# Search over pressure for a wanted band gap of HfSnS4 (P-3m1)

Which pressure gives HfSnS4 (P-3m1) a band gap of 2.30 eV within 0.01 eV? Runs with PBE0 in PySCF 2.15.1 answer this. The structures used had been relaxed with PBE+D3(BJ). The available settings are limited to 0, 0.5, 1 and 2 GPa.

At 0 GPa the value is 2.45 eV.

The first run used the extreme setting, and its value was too high, so only settings on one side remain. Next is 1 GPa, giving 2.30 eV.

The search is complete after two runs, as this result lies within tolerance.